Calculations with PET-OMat-S in UPET are used to determine the share of Si replaced by Al at which CoSiGe (P4/nmm) attains a volume per atom of 14.267 Å³, to within 0.050 Å³. At our disposal are runs at the settings 0, 25, 50, 75 and 100 % and at no others, and it is within this set that the answer has to be found.

A first calculation at 100 % yields 15.043 Å³. The search began at an end of the available settings, where the result proved too high. With every remaining option on the opposite side, the natural next step was 75 %, and it produced 14.752 Å³. Drawing a straight line through the last two points, one expects the target near 33 %. The run at 25 %, the nearest setting to this, yields 14.239 Å³. The result falls within the tolerance of the target, and the search is complete after three runs.